### Crystals of space group P4mm that contain phosphorus screened by density of states near the Fermi level

This search looks among 8 crystals of space group P4mm that contain phosphorus for a density of states near the Fermi level of 0.5 states/eV per atom within 0.1 states/eV per atom. Candidates are taken one by one, and each is calculated with PBEsol in Quantum ESPRESSO. The mean atomic mass of each candidate is already known and is listed below.

| candidate | mean atomic mass (u) |
|---|---|
| Ru4AsP | 85.03 |
| Ru4SbP | 92.84 |
| KTi2PC | 35.56 |
| Ru4BiP | 107.37 |
| Na2Mn2AsP | 43.63 |
| Ca2LaGeP | 64.53 |
| YMg2PC | 36.10 |
| Cr2Cu2AsP | 56.16 |

We can use a trend from earlier results for crystals of space group P4mm that contain phosphorus: those with a higher mean atomic mass mostly show a higher density of states near the Fermi level. Ru4SbP is the first candidate. Its result is 0.9 states/eV per atom. The result lies above the target, so we pick Cr2Cu2AsP, whose mean atomic mass of 56.16 u is lower. Its result is 0.5 states/eV per atom. With this result inside the tolerance, the search stops here, after two runs.